### Selecting from crystals that contain molybdenum by bulk modulus

The task is to find, among 11 crystals that contain molybdenum, one whose bulk modulus equals 38 GPa within 1 GPa. Calculations with r2SCAN+rVV10 in the unnamed plane-wave code are done one candidate at a time. Earlier calculations give the volume per atom for every candidate. The following table lists them.

| candidate | volume per atom (Å³) |
|---|---|
| MoTe2 (CdI2 type) | 25.8 |
| MoTe2 (P6_3/mmc) | 25.7 |
| Mo3Te5Se (R3) | 25.3 |
| W3MoS8 (P-6m2) | 18.1 |
| Mo2TeSeS2 (R3m) | 20.3 |
| AlOs2Mo (Heusler) | 14.2 |
| MoSe2 (P6_3/mmc) | 20.7 |
| WMoSe2S2 (P3m1) | 19.3 |
| WMoO6 (Pmn2_1) | 12.3 |
| WMoSe4 (P-6m2) | 20.7 |
| MoO3 (P2_1/m) | 12.3 |

Among crystals that contain molybdenum, a larger volume per atom mostly goes with a lower bulk modulus. We use this to guide the search.

First, AlOs2Mo is calculated. Its bulk modulus is 303 GPa. This is too high. The next candidate should have a larger volume per atom. We take MoTe2 (P6_3/mmc), with a volume per atom of 25.7 Å³. It gives 40 GPa. A linear estimate from the last two results points to a volume per atom near 25.8 Å³. The closest candidate left is MoTe2 (CdI2 type), with 25.8 Å³. Its value is 38 GPa. The search is complete after three runs. This is the crystal sought.